### Search over strain along [100] under uniaxial stress for a wanted density of TiSn3Se4S4 (Cm)

The question was at which strain along [100] under uniaxial stress the density of TiSn3Se4S4 (Cm) reaches 4.872 g/cm³, within 0.007 g/cm³. It was answered by calculations with PET-OMAD-S in UPET 0.3.1. The answer has to be looked for among -3, -1.5, 0, +1.5 and +3 %, since runs are possible at these settings only.

The search was started at 0 %, where 4.949 g/cm³ was obtained. It is known that stretching a crystal usually lowers its density. With the current value too high, the search was therefore moved to +1.5 %, where 4.913 g/cm³ was found. A linear estimate from the last two runs puts the target at about +3.2 %, so the nearest setting available, +3 %, was used next. It gave 4.874 g/cm³. This lies within the tolerance, and the search was stopped after three runs.

For reference, the runs are collected in the table below, in order of execution.

| strain (%) | density (g/cm³) |
|---|---|
| 0 | 4.949 |
| 1.5 | 4.913 |
| 3 | 4.874 |